## Search over biaxial strain in the (010) plane for a given density of Mo5B6 (Cmmm)

This section determines, by PET-OMat-S calculations in UPET 0.3.1, the biaxial strain in the (010) plane that brings the density of Mo5B6 (Cmmm) to 8.23 g/cm³ with a tolerance of 0.02 g/cm³. Calculations can be run only at the following settings: 0, +1, +2 and +3 %.

Run one is made at +1 % and gives 8.18 g/cm³. The value so far is too low. Since stretching a crystal usually lowers its density, the next setting lies on the side this indicates, and 0 % gives 8.27 g/cm³. The search ends without a match. Settings 0 % and +1 % are neighbours, and their results bracket the target of 8.23 g/cm³, yet both fall outside the tolerance. Of the two, 0 % comes closest, with 8.27 g/cm³, and linear interpolation puts the target at roughly +0.4 %.